The task is to locate the share of P replaced by As at which GeP (single layer) reaches a lattice parameter b of 21.498 Å, with a tolerance of 0.040 Å. Calculations were done with MACE-MPA-0+D3(BJ) in MACE 0.3.16. Runs are available only at 0, 33.3, 50, 83.3 and 100 %.

The first run, at 50 %, gives 21.692 Å.

Too high. With only one point the direction is unclear, so 83.3 % was tried next, giving 21.934 Å.

Drawing a straight line through the last two results puts the target near 23 %. At 33.3 %, the nearest setting available, the result is 21.501 Å.

This lies within tolerance of the target of 21.498 Å, and the search ends after three runs.